### Finding the pressure that gives MoC (WC type) a target density

The aim here is to find the pressure at which MoC (WC type) has a density of 8.984 g/cm³, within 0.020 g/cm³, using PBE calculations in Quantum ESPRESSO. Calculations can be carried out only at 0, 5, 10, 15 and 20 GPa, so any answer is restricted to these settings.

We start at 0 GPa, which gives 8.638 g/cm³. At this point the result is too low. It is known that pressure raises the density, so the search moves to 10 GPa, obtaining 8.876 g/cm³. Drawing a straight line through the two most recent points suggests about 14.5 GPa. The closest setting that can be used is 15 GPa, yielding 8.988 g/cm³. This meets the target of 8.984 g/cm³ within the tolerance, which concludes the search.